Finding one of the crystals of three elements with the wanted minimum direct gap

The question for this part of the work was which of 16 crystals of three elements reaches a minimum direct gap of 1.63 eV, within 0.20 eV. We answered it with r2SCAN+D3(BJ) calculations in GPAW, one candidate after another. All calculations start from structures that had previously been relaxed with r2SCAN.

The table below gives the mean atomic mass of each candidate, which was known before the search began.

| candidate | structure | mean atomic mass (u) |
|---|---|---|
| In5As2P3 | C2 | 81.7 |
| Mg3ZnSe4 | P-43m | 56.8 |
| Cu2HgI4 | I-42m | 119.3 |
| In3AsP2 | Cm | 80.2 |
| Cs3AgGe4 | Pmmn | 99.6 |
| Ga2InN3 | R3 | 49.4 |
| KGeI3 | cubic perovskite | 98.5 |
| Mg2Zn3O5 | Imm2 | 32.5 |
| BAsO4 | I-4 | 25.0 |
| SrAl2As2 | P6_3/mmc | 58.3 |
| SiGe3O8 | R-3 | 31.2 |
| Ga5As3P2 | Imm2 | 63.5 |
| AlAgS2 | I-42d | 49.7 |
| LiAsSe2 | Cc | 60.0 |
| NaSbS2 | C2/m | 52.2 |
| Si3GeO8 | Fmm2 | 23.7 |

Since earlier work on crystals of three elements found that a higher mean atomic mass usually accompanies a smaller minimum direct gap, the candidates were chosen with this in mind. We began with SiGe3O8 and obtained a minimum direct gap of 2.35 eV. This is too high, so we turned next to a crystal with a higher mean atomic mass, namely AlAgS2, whose mean atomic mass is 49.7 u. It gave 2.49 eV. Against our expectation, AlAgS2 took us further from the target, which shows that the mean atomic mass is not the only factor involved. The search went on nonetheless. With the value above the target, we moved to Ga5As3P2, whose mean atomic mass of 63.5 u is higher, and found 1.52 eV. With this result the sought crystal had been found, and no further candidates were examined.